**The ionisation energy of WMoSe2S2 (single layer) as a function of biaxial strain in its plane**

For WMoSe2S2 (single layer), the biaxial strain in its plane is sought at which the ionisation energy equals 5.47 eV to within 0.01 eV. The calculations employ PBEsol and were run in VASP 6.6.1. It should be noted that results can be obtained only at -0.8, 0, +0.8 and +1.6 %.

The initial run was made at 0 % and produced 5.50 eV. The result lies above the target. Since one run alone does not indicate the direction of change, a further calculation was performed at +0.8 %. It gave 5.54 eV.

A linear estimate from the last two results places the target at about -0.60 %. The run was made at -0.8 %, the closest setting available, and yielded 5.46 eV. The result is within the tolerance, so no further runs are required.